Among 8 crystals of two elements, the task is to identify a crystal whose volume per atom equals 26.4 Å³ within 0.3 Å³. Each candidate in turn is calculated with TPSS in VASP. The mean atomic mass of every candidate is already known and is listed in the following table.

```
candidate    structure  mean atomic mass (u)
PbS               Cmcm                   120
YSb          rock salt                   105
GaAs          wurtzite                    72
PdTe           WC type                   117
AuSb2         fluorite                   147
PbTe         rock salt                   167
NiO        zinc blende                    37
PtTe       zinc blende                   161
```

The choice was guided by a trend seen in earlier results for crystals of two elements, namely that a higher mean atomic mass mostly comes with a larger volume per atom.

The first candidate is PtTe, and its volume per atom comes out as 27.1 Å³. With the result too high, PbS is chosen next for its lower mean atomic mass of 120 u. It gives 26.2 Å³. This crystal therefore meets the target of 26.4 Å³, and no further candidates need to be examined.